For Si3Ge3N8 (R-3m), the strain along [0001] under uniaxial stress giving a volume per atom of 9.16 Å³, within 0.02 Å³, was sought. The runs used PET-OMAD-S in UPET. Runs were available for -2.4, -1.2, 0, +1.2 and +2.4 %, and only for these.

At +2.4 %, the starting point, the result was 9.24 Å³. The value so far was too high. Because stretching a crystal usually gives it more volume, the next run used 0 %, which gave 9.07 Å³. The straight line through the last two points crossed the target at about +1.3 %. At +1.2 %, the nearest setting, the result was 9.15 Å³. The search ended here, since the result was within the tolerance.